At which strain along [0001] under uniaxial stress does ZnS (P6_3mc) reach a maximum zone-centre phonon frequency without LO shift of 331 cm⁻¹, within 1 cm⁻¹? We answer this with PBEsol calculations in VASP 6.6.1. Only the settings -1, 0, +1 and +2 % are available for runs.

First, at +1 %: 335 cm⁻¹. This lies above the target. A second run at 0 % sets the direction and gives 338 cm⁻¹. Next, a linear estimate: about +2.3 %. The nearest available setting is +2 %, and it gives 331 cm⁻¹. Since this falls within the tolerance, no further run is needed.